Among 17 crystals that contain tantalum, we seek one with a mean nearest-neighbour distance of 2.5963 Å, allowing a deviation of 0.0300 Å. Each candidate is calculated separately with PBEsol, using VASP. The table below gives the mean atomic mass of each candidate, which was already known before the search began.

| candidate | structure | mean atomic mass (u) |
|---|---|---|
| Ta2SiSnC4 | P3m1 | 69.6 |
| TaNb2VO10 | Pm | 41.3 |
| ScTaAlAs | Pmmn | 82.0 |
| Zr3TaC4 | Pm-3m | 62.8 |
| Ta2Mo | P-3m1 | 152.6 |
| TaNbBi2 | Pc | 173.0 |
| Ta5Nb3N8 | Amm2 | 81.0 |
| Li2TaSbO6 | R-3 | 41.3 |
| TaNbVCN2 | Amm2 | 60.8 |
| Ti2TaNbSi8 | Cm | 49.5 |
| Ti4Ta4CN7 | Amm2 | 64.1 |
| TaNbMo2 | Cmmm | 116.4 |
| TiTaAl3Co3 | Pmm2 | 60.8 |
| TaAg | CsCl type | 144.4 |
| TaNb2C3 | Immm | 67.1 |
| TaAgW3 | Cm | 168.1 |
| TaCoSn | half-Heusler | 119.5 |

The choice of candidates followed a trend seen in earlier results for crystals that contain tantalum, where a higher mean atomic mass mostly comes with a larger mean nearest-neighbour distance.

Calculating Ti2TaNbSi8 first yields a mean nearest-neighbour distance of 2.5032 Å.

To bring the value up, the search turns to Zr3TaC4, which has a higher mean atomic mass of 62.8 u. Its result is 2.3028 Å.

With Zr3TaC4, the result moved the wrong way despite the rule of thumb, so other factors besides the mean atomic mass play a part. The search is continued. To bring the value up, the search turns to TaNbMo2, which has a higher mean atomic mass of 116.4 u. Its result is 2.7417 Å.

Since the value lies above the target, the search moves to a lower mean atomic mass and takes ScTaAlAs (82.0 u), which yields 2.6102 Å.

With this the search ended, since this crystal meets the target of 2.5963 Å, after four runs in total.